# Searching crystals of space group P6_3/mmc that contain gold for one with the wanted density of states near the Fermi level

To find which of 12 crystals of space group P6_3/mmc that contain gold has a density of states near the Fermi level within 0.020 states/eV per atom of 0.735 states/eV per atom, I calculated the candidates in turn with r2SCAN, using VASP.

For each candidate, the volume per atom is known from calculations done before:

| candidate | volume per atom (Å³) |
|---|---|
| NaAuAs | 22.673 |
| Au2Bi | 21.976 |
| AlAu2 | 16.555 |
| Au | 17.591 |
| Al3Au | 17.511 |
| LaGaAu | 23.740 |
| LiAuSn | 19.353 |
| LaAlAu | 24.390 |
| MgGaAu2 | 18.052 |
| Ga2InAu2 | 20.216 |
| ScAuSn | 20.759 |
| InAu2 | 19.090 |

The choice was guided by earlier results on crystals of space group P6_3/mmc that contain gold: those with a larger volume per atom mostly also have a higher density of states near the Fermi level. The first crystal I calculated was InAu2, which gave 0.250 states/eV per atom. As the last result was too low, the search moved to a larger volume per atom and took LaAlAu (24.390 Å³), giving 0.916 states/eV per atom. Following a straight line through the last two results, the target lies at a volume per atom of about 22.950 Å³. The nearest crystal left is NaAuAs (22.673 Å³), and its result was 0.558 states/eV per atom. Joining the last two results with a straight line, I expected the target at a volume per atom of roughly 23.522 Å³. So I took LaGaAu (23.740 Å³) and got 0.737 states/eV per atom. That makes this the crystal I was after, matching 0.735 states/eV per atom closely enough.